Goal: find which of 12 films that contain antimony has a work function of 4.100 eV, within 0.030 eV. Candidates are calculated one at a time with PBEsol in VASP. Earlier calculations have already provided the mean nearest-neighbour distance of every candidate:

```
candidate,crystal structure,film,mean nearest-neighbour distance (Å)
TaGe2Sb(11-20),R3m,5.5 Å,2.634
TaMo2SbN2(110),P4mm,6.5 Å,2.068
Sn2Sb3(11-20),–,"11 Å, Sn at the surface",2.936
Al2GaSb3(100),Imm2,6.5 Å,2.659
Ba2BiSb2(001),Immm,5.0 Å,3.306
Ga2InBiSb2(11-20),P3m1,6.7 Å,2.697
In2AuSb2(001),P2/c,5.7 Å,2.721
In3SbP2(100),–,"8 Å, P at the surface",2.880
OsSbS(001),P2_1/c,8.7 Å,2.370
Ti2Rh2SbAs(110),–,"8 Å, Sb at the surface",2.488
MgZrSb2(11-20),R-3m,6.0 Å,2.868
GaSb(100),I-4m2,10.9 Å,2.856
```

Among films that contain antimony, a larger mean nearest-neighbour distance has mostly gone with a smaller work function in earlier results, and the choice follows this. Al2GaSb3(100) comes first and gives 4.897 eV. Since the value is too high, we pick Sn2Sb3(11-20), whose mean nearest-neighbour distance is larger at 2.936 Å. The result is 4.096 eV. That matches the target of 4.100 eV, so this crystal is the one sought. The search ends after two runs.